We determine the share of Ge replaced by Sn at which SiGe3O8 (P2/m) has a Debye temperature of 699.5 K. The tolerance is 10.0 K. Calculations use PBE as implemented in the unnamed code. Calculations are available only at 0, 33.3, 66.7 and 100 %.

We start at 66.7 %. This gives 639.0 K. This value is too low. One run does not show the direction, so we try 0 %. It gives 781.9 K. A straight line through the last two runs reaches the target near 38 %. The nearest available setting is 33.3 %. It gives 701.9 K. The search is complete after three runs, as this result lies within the tolerance.

The table below gives every run in chronological order.

\begin{tabular}{lr}
\hline
share replaced (\%) & elastic Debye temperature (K) \\
\hline
66.7 & 639.0 \\
0 & 781.9 \\
33.3 & 701.9 \\
\hline
\end{tabular}